## Finding the pressure that gives GeSnCS (R3m) a target lattice parameter c

At which pressure does the lattice parameter c of GeSnCS (R3m) reach 15.3616 Å, within 0.0800 Å? Calculations with PET-OMAD-S in UPET 0.3.1 answer this. Calculations are available only at the following settings: 0, 4, 8 and 16 GPa.

A first calculation at 0 GPa yields 16.0850 Å. So far the result is too high. It is known that pressure usually shortens the lattice parameters. The search therefore continues with 4 GPa and obtains 15.6017 Å. Moving further in the same direction, to 16 GPa, gives 14.5556 Å. The last two runs, joined by a straight line, point to about 6.8 GPa. The run at 8 GPa, the nearest setting, gives 15.2254 Å. No available setting reaches the tolerance. The results for 4 GPa and 8 GPa, which are neighbours, lie on either side of the target of 15.3616 Å. Choosing the closer one gives 8 GPa with 15.2254 Å. On a straight line between them the target lies at about 6.6 GPa.